Which of 13 crystals of three elements gives a minimum direct gap of 2.420 eV? We accept results within 0.100 eV. Calculations use SCAN in VASP, one candidate at a time. Structure relaxation was done separately, with PBEsol. We list the mean atomic mass of each candidate, which is already known.

```
candidate         structure  mean atomic mass (u)
RbLiSe               P4/nmm                  57.1
CsPbBr3    cubic perovskite                 116.0
Zn5SeS4               I-4m2                  53.4
LiZnSb               P6_3mc                  64.7
HfSn3O8                P2/m                  55.2
NaBS2                P2_1/c                  24.5
TaNbO5                 I4mm                  50.6
ScAuO3                 C2/c                  58.0
GaAl3N4                R-3m                  25.8
CdPbO2               P2_1/m                  87.9
Mg2TeS                 P3m1                  52.1
ScTaO4                 C2/c                  48.3
Sr2TiO4              I4/mmm                  41.0
```

The choice is guided by earlier results for crystals of three elements. They show that a higher mean atomic mass mostly comes with a smaller minimum direct gap.

First up is CsPbBr3, with a minimum direct gap of 1.830 eV.

The result is below the target. The next candidate should have a lower mean atomic mass. We take CdPbO2, whose mean atomic mass is 87.9 u, and get 1.219 eV.

The result for CdPbO2 moved away from the target, against the rule of thumb. So the mean atomic mass is not all that matters. Since the value is too low, we look for a lower mean atomic mass. LiZnSb has 64.7 u. It gives 0.403 eV.

The rule of thumb fails for LiZnSb. Its result moved away from the target, so the mean atomic mass is not the whole story. Since the value is too low, we look for a lower mean atomic mass. NaBS2 has 24.5 u. It gives 2.391 eV.

This crystal matches the target within the tolerance. The search is done.